**Screening point defects in crystals that contain hafnium for a target change in volume per atom**

This search looked for a crystal among 11 point defects in crystals that contain hafnium whose change in volume per atom was -0.61 % to within 0.10 %. Each candidate was calculated separately with r2SCAN+D3(BJ) in VASP.

For each candidate, distance to the site's neighbours was available from earlier calculations and is shown here.

\begin{tabular}{lrrr}
\hline
candidate & crystal structure & defect & mean distance to neighbours (Å) \\
\hline
HfIN & R-3m & Y-doped, cell of 24 atoms & 2.32 \\
ZrHfSn2Se4S4 & C2/m & 25\% N & 2.10 \\
HfTaSe4 & P-3m1 & P-doped, cell of 24 atoms & 2.51 \\
Hf2SeS3 & P3m1 & In-doped, cell of 24 atoms & 2.61 \\
HfPtSe2S2 & Pm & P-doped, cell of 24 atoms & 2.57 \\
Hf3Te4S2 & P3m1 & I-doped, cell of 36 atoms & 2.94 \\
Hf2TaSnS8 & P3m1 & La-doped, cell of 48 atoms & 2.74 \\
ZrHfSe2S2 & P-3m1 & Cl-doped, cell of 24 atoms & 2.65 \\
ZrHf4S10 & C2/m & 5\% As & 2.68 \\
Hf2Se3S & P3m1 & As-doped, cell of 24 atoms & 2.64 \\
Hf2TeSe2S & P3m1 & P-doped, cell of 24 atoms & 2.52 \\
\hline
\end{tabular}

For point defects in crystals that contain hafnium, earlier results indicated that change in volume per atom mostly rose with distance to the site's neighbours, with a larger distance to the site's neighbours giving a larger change in volume per atom. Candidates were chosen accordingly.

1. The search began with P-doped Hf2TeSe2S, whose change in volume per atom came out as -1.70 %.
2. Being too low, the value called for a crystal with a larger distance to the site's neighbours. Cl-doped ZrHfSe2S2, at 2.65 Å, was chosen and gave -1.15 %.
3. A straight line through the last two results put the target at a distance to the site's neighbours of about 2.78 Å. Of the remaining candidates, La-doped Hf2TaSnS8 came nearest, with 2.74 Å, and it gave 1.63 %.
4. A straight line through the last two results gave about 2.67 Å for the distance to the site's neighbours at the target. The candidate left closest to this was ZrHf4S10 with 5% As, at 2.68 Å, and it gave -0.55 %.

Its result lay close enough to the target of -0.61 %, so this was the crystal that was looked for.